Goal: find the pressure at which the volume per atom of YScAlN3 (Amm2) reaches 11.74 Å³, within 0.04 Å³. Calculated with r2SCAN in VASP 6.6.1. Settings are limited to 0, 4, 8 and 12 GPa. Other values cannot be run.

Initial setting 12 GPa. Got 11.29 Å³. The result is too low. From physics, pressure lowers the volume per atom. So the search goes to 4 GPa. It gives 11.76 Å³. This is within the tolerance of the target. The search ends. Interpolating between runs, exactly 11.74 Å³ would come at about 4.34 GPa.